# Matching a target elastic constant C33 among crystals of space group P4/mmm that contain molybdenum

The question is which of 10 crystals of space group P4/mmm that contain molybdenum has an elastic constant C33 of 269.54 GPa, to within 20.00 GPa. We answer it with PET-MAD-S 1.6 calculations in UPET, one candidate at a time. Earlier calculations report the volume per atom of all candidates, and the table below summarises these values.

```
candidate  volume per atom (Å³)
VZn6Mo                    13.70
MoTeS6                    28.93
W3MoO12                   13.66
ReMoO6                    13.37
NbPtMo2                   16.04
W3MoSe12                  29.25
TaNb2Mo3                  16.82
Ti2RuMo                   15.21
W3MoS12                   25.34
MoTe2O9                   13.62
```

Earlier results for crystals of space group P4/mmm that contain molybdenum show that those with a larger volume per atom mostly have a lower elastic constant C33, and this trend guides the choice among the candidates.

A first calculation for ReMoO6 gives 540.01 GPa. Being above the target, this points to a crystal with a larger volume per atom, and W3MoS12, at 25.34 Å³, yields 239.52 GPa. To bring the value up, we select TaNb2Mo3, whose volume per atom of 16.82 Å³ is smaller, and obtain 282.17 GPa. The result identifies this crystal as the one sought.